For AlSb (zinc blende), the volume per atom is to be brought to 28.3 Å³, within 0.1 Å³, by choice of biaxial strain in the plane normal to [110]. Each run is a calculation with PBEsol in the unnamed plane-wave code. Only the following settings are available for calculation: -2.44, 0, +0.45 and +2.37 %.

First run: 0 %, result 29.2 Å³.

The value so far is too high. Since stretching a crystal usually gives it more volume, the next run uses -2.44 %. It gives 28.3 Å³.

The result lies within the tolerance, and the search stops here, after two runs.